**Formation energy across crystals that contain hafnium: looking for a match**

Goal: among 8 crystals that contain hafnium, one with a formation energy of -1.4127 eV/atom, within 0.0400 eV/atom. I run r2SCAN+D3(BJ) in GPAW 26.7.0 on the candidates one after the other.

The mean atomic mass is already known for every candidate and is listed below.

| candidate | structure | mean atomic mass (u) |
|---|---|---|
| ZrHfTaS6 | Cm | 71.45 |
| HfTaTe4 | P2/m | 144.97 |
| Hf4Te3Se3S2 | P3m1 | 116.48 |
| HfPt2TeSe2S3 | Cm | 105.60 |
| Hf2Sn2Se5S3 | Cm | 90.45 |
| ZrHfTa2Te8 | P2/m | 137.70 |
| Zr2Hf3S10 | C2/m | 69.23 |
| ZrHfTi2Se8 | P2/m | 83.10 |

Among crystals that contain hafnium, a higher mean atomic mass has mostly gone with a higher formation energy in earlier results, so I let that guide the choice.

Candidate 1 is ZrHfTa2Te8. Result: -0.6908 eV/atom. Above target. Next candidate: Hf2Sn2Se5S3, mean atomic mass 90.45 u, which is lower. It gives -1.0877 eV/atom. That is too high, so next is a crystal with a lower mean atomic mass: Zr2Hf3S10, at 69.23 u. It gives -1.8998 eV/atom. By a straight line through the last two points, the target lies at a mean atomic mass of about 81.96 u. Of the candidates left, ZrHfTi2Se8 is closest with 83.10 u. It gives -1.4177 eV/atom. Good enough: this crystal meets the target, and it took four runs.